At which biaxial strain in the (0001) plane does the mean nearest-neighbour distance of Ge (P6_3/mmc) reach 2.5021 Å, within 0.0020 Å? Calculations with PW91 in VASP 6.6.1 answer this. The available settings are -2, -1, 0, +1 and +2 %, and no others can be run.

The search starts at 0 %. The result is 2.4980 Å.

The current result is too low, and stretching a crystal usually moves its atoms apart. The search therefore continues with +1 %, which gives 2.5078 Å. The target of 2.5021 Å falls between two neighbouring settings, 0 % and +1 %. Neither result is close enough. The closer of the two is 0 %, which gives 2.4980 Å. Drawing a straight line between the results, the target corresponds to about +0.4 %.